Which of 14 crystals that contain molybdenum has a Fermi velocity of 4.3 ×10⁵ m/s, within 0.2 ×10⁵ m/s? The Fermi velocity is calculated with PBE in Elk, one candidate at a time. The crystal structures used here had been relaxed beforehand with PBEsol.

For each candidate, the mean atomic mass is known in advance. It is listed here.

| candidate | structure | mean atomic mass (u) |
|---|---|---|
| TaMo3 | P4/mmm | 117 |
| NbMoN2 | P-3m1 | 54 |
| WMo3 | P2/m | 118 |
| WMo | P2_1/m | 140 |
| HfMoN2 | P-6m2 | 76 |
| TiMo | CsCl type | 72 |
| MoC | zinc blende | 54 |
| WMoN2 | P-3m1 | 77 |
| VMoH | Cm | 49 |
| AlRuMo2 | Heusler | 80 |
| NbMoN2 | P3m1 | 54 |
| MoC | NiAs type | 54 |
| WMo | Cmme | 140 |
| WMoN2 | P3m1 | 77 |

We can be guided by a trend seen before in crystals that contain molybdenum: those with a higher mean atomic mass mostly have a higher Fermi velocity. The first candidate is WMo3, and its Fermi velocity comes out as 7.2 ×10⁵ m/s. This is too high, so we turn to a crystal with a lower mean atomic mass: TiMo, with 72 u. It gives 4.3 ×10⁵ m/s. The result fits the target of 4.3 ×10⁵ m/s, so this is the crystal we wanted. In all, the search took two runs.